### Finding the share of Nb replaced by W at which NbO (Pm-3m) reaches a wanted lattice parameter a

Using the unnamed code with r2SCAN, we search for the share of Nb replaced by W at which the lattice parameter a of NbO (Pm-3m) equals 4.208 Å, allowing 0.001 Å. Runs can be performed at 0, 4.17, 8.33 and 16.67 %, but not at any intermediate setting.

The first calculation, at 16.67 %, yields 4.200 Å. A value that is too low at an end setting leaves only one direction open. Moving that way, we try 4.17 % next and find 4.213 Å.

By a linear estimate the target lies near 9.0 %. The nearest setting we can use is 8.33 %, which gives 4.208 Å. This is within the tolerance, so the search ends here after three runs.